**A screen of crystals of space group I-4m2 for a given minimum direct gap**

We search among 11 crystals of space group I-4m2 for one with a minimum direct gap of 2.1 eV. A difference of 0.1 eV is allowed. Each candidate is calculated in turn with r2SCAN in VASP. Below is the mean nearest-neighbour distance of each candidate, as found in earlier calculations.

| candidate | mean nearest-neighbour distance (Å) |
|---|---|
| NbAlSiGeO8 | 1.7290 |
| AlIn2P3 | 2.4674 |
| AlGa2P3 | 2.3621 |
| HfSi2C3 | 1.9534 |
| YTaSiGeO8 | 1.7705 |
| AlIn2Sb3 | 2.7627 |
| Ga4InSb5 | 2.6817 |
| AlB2PN2 | 1.7739 |
| MgZn4O5 | 1.9718 |
| AlIn2As3 | 2.5562 |
| Ga4InAs5 | 2.4791 |

For crystals of space group I-4m2, earlier results link mean nearest-neighbour distance and minimum direct gap. Where the mean nearest-neighbour distance is larger, the minimum direct gap is mostly smaller. This helps us pick candidates.

Our first choice is AlIn2P3. The calculated minimum direct gap is 1.8 eV.

This lies below the target. So we move to a smaller mean nearest-neighbour distance. AlGa2P3 has 2.3621 Å and gives 2.1 eV.

This is the crystal we want. It took two runs to find it.